The task is to identify which of 12 crystals of space group Pnma has a volume per atom within 0.60 Å³ of 7.90 Å³, calculating the volume per atom with PET-OMat-S in UPET for one candidate at a time.

The following table gives the known mean atomic mass of every candidate.

```
candidate  mean atomic mass (u)
Li2S                      15.31
TiNiSi                    44.88
Ni3Sn2                    82.70
ZrPbS3                    78.92
LaTiO3                    46.95
LiMnPO4                   22.41
Rh2P                      78.93
BaI2                     130.38
Cr3C                      42.00
TiPtSi                    90.34
LiNiPO4                   22.94
NiB                       34.75
```

Within crystals of space group Pnma, earlier results link a higher mean atomic mass to a larger volume per atom in most cases. Candidates are chosen with this in mind.

The search begins with Cr3C, which gives 9.71 Å³. To bring the value down, NiB is chosen for its lower mean atomic mass of 34.75 u. It yields 8.04 Å³. With this result the crystal in question is found, after two runs.